Target: an ionisation energy of 7.91 eV, within 0.10 eV, among 12 films with (001) faces. Candidates are computed in turn with HSE03 in VASP 6.6.1. The geometries used here were relaxed with PBEsol beforehand.

Earlier calculations give the band gap of each candidate:

```
candidate      crystal structure                     film  band gap (eV)
PbSe(001)              rock salt                   15.3 Å           0.97
RbI(001)                       –   8 Å, Rb at the surface           4.56
YN(001)                        –    7 Å, Y at the surface           1.07
HfO2(001)                 P2_1/c                   10.3 Å           4.93
TlI(001)                       –   8 Å, Tl at the surface           3.68
Gd2YN3(001)                    –   7 Å, Gd at the surface           0.33
YSc2N3(001)                    –   7 Å, Sc at the surface           0.67
AgCl(001)              rock salt                    8.2 Å           2.30
SrO(001)                       –  13 Å, Sr at the surface           3.27
SnSiO4(001)              P-42_1m                   11.9 Å           1.41
Sr3Cd2O5(001)                  –  13 Å, Cd at the surface           1.43
MgO(001)               rock salt                   12.6 Å           4.74
```

Since a larger band gap has mostly meant a higher ionisation energy for films with (001) faces in earlier results, the next candidate is picked by its band gap.

The first candidate, RbI(001), gives 6.18 eV. The result is too low. Next comes HfO2(001), whose band gap is larger (4.93 eV). It gives 7.98 eV. That matches the target of 7.91 eV, so this is the crystal sought, found after two runs.